# Search among crystals of space group P4/nmm for a set density

Which of 15 crystals of space group P4/nmm has a density of 6.60 g/cm³, to within 0.40 g/cm³? Each candidate is calculated in turn with LDA in Quantum ESPRESSO 7.5.

Known values of mean atomic mass for the candidates are as follows.

| candidate | mean atomic mass (u) |
|---|---|
| TiCu | 55.7 |
| CrCoAs | 62.0 |
| BaCuTeF | 86.9 |
| LaFeAsO | 71.4 |
| BaCuSF | 63.0 |
| BaHI | 88.4 |
| NiS | 45.4 |
| CaClF | 31.5 |
| TaCrN | 82.3 |
| HfGeTe | 126.2 |
| Cr2As | 59.6 |
| KMgP | 31.5 |
| CoSe | 69.0 |
| NaZnSb | 70.0 |
| TaRh | 141.9 |

In earlier results for crystals of space group P4/nmm, those with a higher mean atomic mass have mostly had a higher density. This trend, which holds for crystals of space group P4/nmm, is used to guide the choice. The first calculation, for NiS, gives a density of 5.03 g/cm³. The result falls short of the target, so a crystal with a higher mean atomic mass is needed. Cr2As, with 59.6 u, gives 8.03 g/cm³. A straight line through the last two results puts the target at a mean atomic mass of about 52.8 u. Of the candidates left, TiCu comes nearest (55.7 u), and it gives 6.93 g/cm³. That matches the target of 6.60 g/cm³, and the search stops after three runs.